# Biaxial strain in the (001) plane as a means to set the in-plane stress of HfO2 (Pca2_1)

At which biaxial strain in the (001) plane does the in-plane stress of HfO2 (Pca2_1) come to 3.67 GPa, within 0.80 GPa? This is answered with SevenNet-0 in SevenNet 0.13.0. Values can be obtained at -2, -1, +1 and +2 %, but not in between.

The search starts at -2 %. This gives -9.05 GPa. The result so far is too low. Since more stretching needs more tensile stress, the next setting is +1 %. It gives 4.11 GPa. The result is close enough to the target. The search took two runs.